Which of the crystals that contain bismuth has the wanted band gap

Question: which of these 14 crystals that contain bismuth reaches a band gap of 5.19 eV, within 0.20 eV? I answer it by calculating candidates one by one with HSE06@PBE in GPAW. The structures used here had already been relaxed with PBEsol. Known in advance is the mean atomic mass of each candidate, as follows.

```
candidate           mean atomic mass (u)
KHf2BiO6 (Pmm2)                     70.1
LiHf2BiO6 (R3)                      66.9
K2BiPCO7 (P2_1/m)                   36.8
GePbBi2Te5 (P1)                    148.4
CsBiS2 (R-3m)                      101.5
AuBiTe2O8 (P2)                      65.8
Ba2TaBiSe6 (Fm-3m)                 113.8
PbBiClO2 (Cmcm)                     96.7
K3Bi (Fm-3m)                        81.6
Sr2BiSbO6 (C2/m)                    60.2
Ca4Bi2O (I4/mmm)                    84.9
Al3BiO6 (C2)                        38.6
K4Ag2BiAs (Amm2)                    82.0
LiZr2BiS6 (Pmm2)                    59.1
```

I choose using a trend from earlier results for crystals that contain bismuth: where the mean atomic mass is higher, the band gap is mostly smaller.

I begin with Al3BiO6 and get a band gap of 4.88 eV.

Since that falls short, I pick K2BiPCO7, with the lower mean atomic mass of 36.8 u. Its result is 5.32 eV.

With this I have found the crystal for the target of 5.19 eV after two runs.